The aim was to find which of 12 crystals that contain zinc had a Debye temperature of 190.89 K, within 7.00 K. The Debye temperature was calculated for one candidate at a time with PET-MAD-S 1.6 in UPET.

The mean nearest-neighbour distance of each candidate was known from earlier calculations and is listed below.

\begin{tabular}{lrr}
\hline
candidate & structure & mean nearest-neighbour distance (Å) \\
\hline
RbZnBi & P4/nmm & 3.14 \\
ZnCdTe2 & P-4m2 & 2.70 \\
Zn4TeSe2S & Pmm2 & 2.43 \\
Zn2AlAgS4 & I-42m & 2.31 \\
ZnSnSeS & P4/mmm & 2.76 \\
ZnSnAs2 & I-42d & 2.50 \\
Zn4In2CuAgSe8 & Amm2 & 2.48 \\
Zn3Te2Se & I-4m2 & 2.56 \\
ZnO & wurtzite & 1.97 \\
RbK3ZnP2 & R3m & 2.86 \\
ZnS & zinc blende & 2.33 \\
ZnCdSnPbAs4 & I-4 & 2.54 \\
\hline
\end{tabular}

Candidates were chosen using a trend seen in earlier results for crystals that contain zinc, where a larger mean nearest-neighbour distance mostly came with a lower Debye temperature.

First, ZnCdSnPbAs4 was calculated, giving 224.24 K. Being too high, this pointed to a crystal with a larger mean nearest-neighbour distance. The choice was ZnCdTe2, with 2.70 Å, and it gave 190.16 K. The value was within the tolerance, so this crystal was taken as the result of the search.